Electronic permittivity of SnO2 (Pbcn) as a function of share of Sn replaced by Hf

At which share of Sn replaced by Hf does the electronic permittivity of SnO2 (Pbcn) reach 4.262, within 0.009? Calculations with r2SCAN in the unnamed code answer this. The available settings are limited to 0, 25, 50, 75 and 100 %.

Starting at 0 % gives a value of 4.209.

The starting setting lay at the limit of the range, and its value was below the target. All remaining candidates lay on one side of it. 25 % was tried next and gave 4.216.

The change was in the right direction but too small. Going further, to 50 %, gives 4.261.

This is within the tolerance. The search ends after three runs.

All runs are listed below in the order in which they were carried out.

```
share replaced (%)	electronic relative permittivity
0	4.209
25	4.216
50	4.261
```